Which biaxial strain in the (0001) plane gives Ru (hcp) an in-plane stress of -12.12 GPa? We accept results within 1.00 GPa. The calculations use Quantum ESPRESSO 7.5 with PBEsol. The available settings are -1.6, -0.8, +0.8 and +1.6 %. Runs at any other setting are not possible.

Our first calculation is at +1.6 %. It yields 10.24 GPa. The last run gives a value that is too high. The next setting follows from the fact that more stretching needs more tensile stress. It is +0.8 %, and it gives 5.34 GPa. Fit a straight line to the last two points. It predicts the target at about -2.05 %. So we try -1.6 %, which gives -12.73 GPa. This is close enough to -12.12 GPa. The search ends after three runs.

The table below lists all runs in the order they were made.

\begin{tabular}{lr}
\hline
strain (\%) & in-plane stress (GPa) \\
\hline
1.6 & 10.24 \\
0.8 & 5.34 \\
-1.6 & -12.73 \\
\hline
\end{tabular}